Screening of crystals that contain sodium for a target refractive index

Calculations with PBEsol in VASP 6.6.1 are made, candidate by candidate, to find which of 8 crystals that contain sodium reaches a refractive index of 1.744 within 0.030.

Listed below is the band gap of every candidate, as known from earlier calculations.

```
candidate,structure,band gap (eV)
Na2BrCl,R-3m,4.16
NaAgBr2,P4/mmm,0.81
KNaTe,Pnma,1.98
K2Na3Cl5,I4/mmm,4.81
Na4H3F,Pm-3m,3.66
NaPCO,R3m,2.51
NaTaO3,P4/mbm,2.26
NaGaSe2,I-42d,1.74
```

For crystals that contain sodium, earlier results indicate that the refractive index is mostly lower where the band gap is larger. Candidates are chosen accordingly.

The refractive index of NaGaSe2, taken first, comes out as 2.371. A larger band gap is sought because the last value is too high. The candidate Na2BrCl (4.16 eV) is taken and gives 1.662. A straight-line estimate through the last two results gives a band gap of about 3.88 eV. The nearest remaining candidate, Na4H3F at 3.66 eV, yields 1.670. A smaller band gap is sought because the last value is too low. The candidate NaPCO (2.51 eV) is taken and gives 1.731. The target of 1.744 is met, so this is the crystal that was looked for.